# Locating a specified surface energy among films with (10-10) faces

Candidates: 11 films with (10-10) faces. The surface energy of each is calculated in turn with PBEsol in GPAW 26.7.0 until one reaches 3.009 J/m² within 0.100 J/m².

For each candidate, mean nearest-neighbour distance is already available from earlier calculations:

| candidate | crystal structure | film | mean nearest-neighbour distance (Å) |
|---|---|---|---|
| ZnAl2(10-10) | CdI2 type | 12.1 Å | 2.703 |
| BaNaBi(10-10) | P-62m | 22.3 Å | 3.352 |
| ZnTe(10-10) | wurtzite | 3.7 Å | 2.558 |
| ZrHfC2(10-10) | R-3m | 3.8 Å | 2.164 |
| CoSn(10-10) | P6/mmm | 6.0 Å | 2.510 |
| In(10-10) | hcp | 11.6 Å | 3.214 |
| ReB2(10-10) | P6_3/mmc | 5.0 Å | 1.864 |
| AlGa(10-10) | R-3m | 6.7 Å | 2.799 |
| Sn3Te2Se(10-10) | P-3m1 | 15.1 Å | 2.938 |
| CuRu(10-10) | R-3m | 5.3 Å | 2.495 |
| LuY(10-10) | R-3m | 6.0 Å | 3.238 |

Earlier results for films with (10-10) faces show that a larger mean nearest-neighbour distance mostly goes with a lower surface energy. This guides the choice among films with (10-10) faces. Starting with CuRu(10-10), the calculated surface energy is 2.522 J/m². The result is below the target, so the next candidate has a smaller mean nearest-neighbour distance: ZrHfC2(10-10), at 2.164 Å. It gives 3.040 J/m². This is the crystal sought, and the search ends.